**Crystals of three elements screened for a target band gap**

We search 13 crystals of three elements for a band gap of 2.257 eV, within 0.200 eV. Each candidate needs its own calculation. These use HSE06 in VASP. Before these calculations, all structures were relaxed with r2SCAN. Each candidate comes with a known mean atomic mass. Here are the values.

| candidate | structure | mean atomic mass (u) |
|---|---|---|
| Cd3TeSe2 | P2/m | 104 |
| ZrHfO4 | P-4m2 | 56 |
| BaPtS3 | P6_3/mmc | 86 |
| Cd5Te4S | R3m | 110 |
| Ga2InP3 | Imm2 | 58 |
| MgBe3Se4 | P-43m | 46 |
| Ta3NbO10 | P1 | 57 |
| Sr2AuSb | Heusler | 123 |
| Au3BiS4 | C2/m | 116 |
| Si2SnO6 | C2 | 30 |
| Cs2SnI6 | Fm-3m | 127 |
| Ti2N2O | I4/mmm | 28 |
| ScInN2 | R-3m | 47 |

The choice is guided by earlier results for crystals of three elements. In those, the mean atomic mass and the band gap mostly move in opposite directions. A higher mean atomic mass therefore points to a smaller band gap. We start with Cd5Te4S. The result is 1.098 eV. Too low. We move to a lower mean atomic mass and choose BaPtS3 (86 u). The result is 1.568 eV. Draw a straight line through the last two points. It meets the target at a mean atomic mass of about 51 u. We take ScInN2, with 47 u, which gives 3.060 eV. By a straight line through the last two results, we need a mean atomic mass of about 68 u. Ga2InP3 has 58 u, the nearest value left. Its result is 2.170 eV. The result is close enough to the target. This crystal is the answer.